This search looks for the thickness of a film with (0001) faces at which TaSi2 (P6_422) has a surface energy of 2.609 J/m², within 0.006 J/m². Each run uses PBEsol in GPAW. Runs are available only at 4.4, 6.6, 8.7 and 10.9 Å.

The first run, at 4.4 Å, gives 2.408 J/m². The starting setting was the most extreme one available. Its value fell short of the target. Settings on the far side do not exist, so the search moved the other way. With 6.6 Å, the value is 2.587 J/m². The last change helped, but not enough. The next setting is 8.7 Å. There the value is 2.593 J/m². The direction was right, and the step was too small. At 10.9 Å, further on, the result is 2.607 J/m². The value 2.607 J/m² at 10.9 Å lies within the tolerance. The target of 2.609 J/m² is reached.